Choosing the biaxial strain in the (11-20) plane for a set volume per atom in Zn (hcp)

The question is which biaxial strain in the (11-20) plane brings the volume per atom of Zn (hcp) to 15.0 Å³ within 0.1 Å³. It is answered by runs with r2SCAN in the unnamed plane-wave code. Runs are possible only at 0, +1.5, +3 and +4.5 %.

The first run is at 0 % and gives 14.6 Å³. So far the value is too low. It is known that stretching a crystal usually gives it more volume. This points to +1.5 % as the next setting. The result is 14.9 Å³. This is within the tolerance of the target. The search ends with two runs in total.